Calculations with PBEsol, performed in VASP 6.6.1, are used to determine the biaxial strain in the (0001) plane at which the density of Si3N4 (P6_3/m) equals 3.13 g/cm³ to within 0.01 g/cm³. Within this study, a crystal can be evaluated at -2, -1, 0, +1 and +2 % only.

A first calculation is made at 0 % and returns 3.18 g/cm³. So far the value is too high. It is known that stretching a crystal usually lowers its density. The search therefore moves to +2 %, and the result is 3.08 g/cm³. According to a linear estimate based on the last two runs, the target should be met at about +1.0 %. At +1 %, the nearest setting that can be used, the result is 3.13 g/cm³. This is within the tolerance around the target, and no further runs are needed. The search required three runs in total.

All runs of this study are tabulated below in the order of their execution.

```
strain (%)  density (g/cm³)
0                      3.18
2                      3.08
1                      3.13
```